This section follows a search for the biaxial strain in the (111) plane that gives Si (diamond) a volume per atom of 20.302 Å³, within 0.060 Å³, the volume per atom being calculated with PBEsol in Quantum ESPRESSO 7.5. The search is confined to the settings -2, -1, 0, +1 and +2 %, since these are the only ones at which a run can be made.

The first run, at +2 %, gives 20.655 Å³.

It is known that stretching a crystal usually gives it more volume. With the current value too high, this fixes the side on which the search must continue, and the run with +1 % returned 20.338 Å³. This meets the target 20.302 Å³ within the tolerance, which concludes the search after two runs.